Which of 14 crystals that contain titanium has a density of 3.9 g/cm³, within 0.2 g/cm³? To answer this, the density is calculated with PET-MAD-S 1.6 in UPET 0.3.1 for one candidate after another.

The following table gives the mean atomic mass of every candidate. These values are known beforehand.

```
candidate,structure,mean atomic mass (u)
HfTi7Si8,Pm,46.1
TiNb,P-6m2,70.4
CsRbTiF6,P3m1,42.2
Ti3NiSi4,Pm,39.3
TiTa3WC5,Imm2,83.5
Sr2TiSnO6,Fm-3m,43.8
MgTiN2,R-3m,25.0
BaTi2PbO6,P4/mmm,53.6
TiNbV2Si4,Pmmm,44.4
Sr2TiPbO6,P4mm,52.6
Ti2ZnSi,Pmmm,47.3
HfTi3As3C,R3m,69.9
Ti4Al3,P6_3/m,38.9
HfTiSi,P6_3/mmc,84.8
```

Among crystals that contain titanium, a higher mean atomic mass has mostly gone together with a higher density in earlier results, and the search uses this to choose the next candidate. We start with HfTiSi, which gives 8.4 g/cm³. That is too high. A candidate with a lower mean atomic mass is needed, so Sr2TiPbO6 (52.6 u) comes next and gives 6.3 g/cm³. This is too high, so the next candidate has a lower mean atomic mass: Ti4Al3, whose mean atomic mass is 38.9 u. It gives 3.9 g/cm³. This crystal meets the requirement, and the search ends here.